Among 11 crystals that contain sulfur, a crystal with a band gap of 0.837 eV within 0.040 eV is sought. The band gap is obtained for one candidate after another from PBE+D3(BJ) calculations in GPAW 26.7.0 with local orbitals. Each candidate is listed below together with its known mean atomic mass.

<table>
<tr><th>candidate</th><th>structure</th><th>mean atomic mass (u)</th></tr>
<tr><td>Sn2TeSe2S</td><td>Cm</td><td>93</td></tr>
<tr><td>GeSnS4</td><td>P2/m</td><td>53</td></tr>
<tr><td>Sb8Se5S7</td><td>Pm</td><td>80</td></tr>
<tr><td>Sn2TeSe2S</td><td>P2/m</td><td>93</td></tr>
<tr><td>Te2S</td><td>C2</td><td>96</td></tr>
<tr><td>BiSbTeSeS</td><td>R3m</td><td>114</td></tr>
<tr><td>SnSeS</td><td>P1</td><td>77</td></tr>
<tr><td>Sb4Se5S</td><td>Pmn2_1</td><td>91</td></tr>
<tr><td>Al4TeSe2S</td><td>P31m</td><td>53</td></tr>
<tr><td>Sb4Te3S3</td><td>C2/m</td><td>97</td></tr>
<tr><td>Sn2SeS3</td><td>Pmc2_1</td><td>69</td></tr>
</table>

Earlier results for crystals that contain sulfur show that those with a higher mean atomic mass mostly have a smaller band gap. This guides the choice of the next candidate. The search begins with Sn2TeSe2S (P2/m). Its band gap is calculated as 0.000 eV. With the result too low, a candidate with a lower mean atomic mass is selected, namely GeSnS4 at 53 u. It yields 0.823 eV. This crystal matches the target of 0.837 eV within the tolerance. The search ends after two runs.